The question was which of 12 crystals that contain scandium had an effective hole mass of 2.87 mₑ, within 0.07 mₑ. The effective hole mass was calculated for one candidate at a time with PBEsol in VASP 6.6.1.

Earlier calculations had given the minimum direct gap for each candidate, listed in the table below.

```
candidate          minimum direct gap (eV)
Sc7GaN8 (P-6m2)                        1.4
Sc2Al2GaN5 (R-3m)                      1.5
YSc4Al2N7 (Cm)                         1.0
Sc2InN3 (P3m1)                         1.7
Sc2AlInN4 (Cm)                         1.5
Sc2AlInSe6 (R3)                        0.8
ScInO3 (I4/mcm)                        1.4
ScCuSi2O6 (C2/c)                       2.9
Sc4GaN5 (R3m)                          2.5
ScAl2InN4 (Cm)                         2.4
NaScZn4N4 (P2/m)                       0.9
ScGaBi2O6 (R-3)                        2.7
```

In earlier results for crystals that contain scandium, those with a larger minimum direct gap tended to have a larger effective hole mass. Candidates were chosen with this in mind.

1. The calculation for ScAl2InN4, the starting candidate, gave 1.33 mₑ.
2. Too low. The search moved to a larger minimum direct gap and chose ScGaBi2O6, at 2.7 eV, which gave 1.62 mₑ.
3. A candidate with a larger minimum direct gap was needed because the result was too low. ScCuSi2O6, with 2.9 eV, gave 2.83 mₑ.

The crystal therefore met the requirement, and the search stopped here.